## Which share of Na replaced by Li gives Na5ReO6 (C2/m) the mean nearest-neighbour distance we want

Here's the question. At what share of Na replaced by Li does the mean nearest-neighbour distance of Na5ReO6 (C2/m) reach 2.04 Å, within 0.01 Å? We answer it with SevenNet-0 calculations in SevenNet. The choices are 0, 40, 80 and 100 %. Those are the only settings we can run.

Start with 100 %. It comes out at 1.98 Å. Too low at the extreme setting. So we can drop that end and look only the other way. 40 % is next. The result is 2.04 Å. That is close enough to 2.04 Å. The search is done after two runs.